The aim of this search is to find which of 13 crystals that contain tellurium has a formation energy of -0.62 eV/atom, within 0.02 eV/atom. The formation energy is calculated for one candidate at a time with PET-OMAD-S in UPET. For all candidates the mean atomic mass is available in advance. The values are as follows.

| candidate | structure | mean atomic mass (u) |
|---|---|---|
| Zn3Cd3TeS5 | P3m1 | 68.4 |
| NaLiTe2 | P3m1 | 71.3 |
| Cs2HgSnTe4 | I-42m | 136.9 |
| HgSn2Pb3Te6 | C2/m | 152.1 |
| HgPbTeS | Pmm2 | 141.9 |
| Hg5Te4Se | R3m | 159.2 |
| MgSnTeSe | P4/mmm | 87.4 |
| ZnCd3HgTe5 | R3m | 124.1 |
| BiTeS | C2/m | 122.9 |
| MgHgTe2 | P3m1 | 120.0 |
| Sn2Pb3Te4Se | I4mm | 144.8 |
| ZnCdHgTe3 | P3m1 | 126.9 |
| BaPdTe | I4_1md | 123.8 |

Within crystals that contain tellurium, earlier results suggest that the formation energy is mostly higher where the mean atomic mass is higher. The candidates are chosen with this in mind.

1. The search started from Sn2Pb3Te4Se, for which the calculated formation energy is -0.36 eV/atom.
2. The result lies above the target. Accordingly, MgHgTe2 was selected, whose mean atomic mass of 120.0 u is lower. Its calculation yielded -0.47 eV/atom.
3. Joining the last two results by a straight line gives a mean atomic mass of about 86.2 u for the target. Among those left, MgSnTeSe (87.4 u) is nearest, and its result was -0.64 eV/atom.

This crystal is therefore the one sought, and the search is concluded after three runs.